We search 14 crystals that contain gallium for a minimum direct gap of 2.20 eV, allowing 0.07 eV. The candidates are calculated one after another with PBEsol, using GPAW 26.7.0. Before these calculations, the structures had been relaxed with PBE. Below, each candidate is listed with its mean atomic mass, which is known beforehand.

| candidate | structure | mean atomic mass (u) |
|---|---|---|
| AlGa2N3 | P3m1 | 34.74 |
| Al2Ga3InN6 | P-4m2 | 38.50 |
| AlGa2SbP2 | I-4m2 | 58.36 |
| ScGa2InO6 | P-3m1 | 39.52 |
| Ga6AsP5 | Pmm2 | 54.01 |
| Ga3AsP2 | P3m1 | 57.67 |
| Al2GaAs3 | I-4m2 | 58.08 |
| Ga2CdSe4 | I-4 | 81.11 |
| GaInP2 | R3m | 61.62 |
| YScGa2N4 | Cm | 41.17 |
| Al2GaN3 | P-3m1 | 27.62 |
| Sc2Al3GaN6 | Cm | 27.05 |
| ScGaN2 | P3m1 | 35.67 |
| AlGa3AsP3 | Amm2 | 50.50 |

The choice is guided by earlier results for crystals that contain gallium, in which a higher mean atomic mass mostly comes with a smaller minimum direct gap.

1. Our first choice is Al2GaAs3, and its minimum direct gap is 1.06 eV.
2. Too low. A lower mean atomic mass should help, so the next candidate is AlGa2N3, with a mean atomic mass of 34.74 u. It gives 2.24 eV.

The search is therefore complete after two runs, and this crystal is the answer.